In this exercise, we search 11 crystals of two elements for one with a mean nearest-neighbour distance of 2.01 Å, to within 0.04 Å. Each candidate is calculated separately with vdW-DF3-opt2 in Quantum ESPRESSO 7.5.

For every candidate, the mean atomic mass is known in advance. Here are the values:

| candidate | structure | mean atomic mass (u) |
|---|---|---|
| C5Br4 | P2_1/c | 42 |
| VB | Cmcm | 31 |
| VCr | CsCl type | 51 |
| Ga2O3 | R-3c | 37 |
| BN | zinc blende | 12 |
| GaN | P4_2/mnm | 42 |
| WO3 | P4/nmm | 58 |
| NbN | WC type | 53 |
| InSb | wurtzite | 118 |
| NbAs | I4_1md | 84 |
| ZnO | rock salt | 41 |

We pick candidates with one trend in mind. In earlier results for crystals of two elements, a higher mean atomic mass mostly came with a larger mean nearest-neighbour distance. First we calculate VCr and obtain 2.50 Å. We need a lower result, which points to a lower mean atomic mass. BN, with 12 u, gives 1.57 Å. The last two results, joined by a straight line, point to a mean atomic mass of about 30 u. Among those left, VB is closest at 31 u. It gives 2.01 Å. That meets the target of 2.01 Å within the tolerance, so this is the crystal we wanted.